**Screening crystals that contain zirconium for a target density**

Which of 12 crystals that contain zirconium reaches a density of 6.78 g/cm³, within 0.10 g/cm³? To answer this, I computed the density of one candidate at a time with PBE in VASP. For all candidates the mean atomic mass is available beforehand. I list it in the following table.

```
candidate,structure,mean atomic mass (u)
ZrTlF6,Fm-3m,51
ZrTi2N3,P-3m1,38
Y3Zr2F,R-3m,78
Zr2WGe2,P-3m1,102
KZrN,P4/mmm,48
Zr2F3,R-3m,48
Zr3CdC,Pm-3m,80
Zr2F,I4/mmm,67
Zr3F2,I4/mmm,62
Zr6BiC2,P4/mmm,87
ZrNb2N3,P3m1,53
Zr3S2,I4/mmm,68
```

Among crystals that contain zirconium, a higher mean atomic mass has in earlier calculations mostly gone together with a higher density, and I relied on this to choose the next candidate.

My first calculation was for ZrTlF6, giving 3.89 g/cm³. With the result too low, I selected Zr6BiC2, which has a higher mean atomic mass of 87 u. It yielded 6.80 g/cm³. With this result inside the tolerance, I identified this crystal as the one sought.